**Setting the volume per atom of VW3S8 (Imm2) through the strain along [100] under uniaxial stress**

Which strain along [100] under uniaxial stress brings the volume per atom of VW3S8 (Imm2) to 16.58 Å³ within 0.01 Å³? GFN1-xTB runs in tblite decide it. Settings other than -0.5, 0, +0.5 and +1 % cannot be run.

Run 1, at 0 %, gives 16.53 Å³. So far the value is too low. It is known that stretching a crystal usually gives it more volume, so the next run uses +1 % and gives 16.64 Å³. A straight line through the last two runs reaches the target near +0.45 %. The nearest available setting is +0.5 %, which gives 16.58 Å³. This is within tolerance, and the search ends after three runs.

The table lists each run in sequence.

```
strain (%)  volume per atom (Å³)
0                          16.53
1                          16.64
0.5                        16.58
```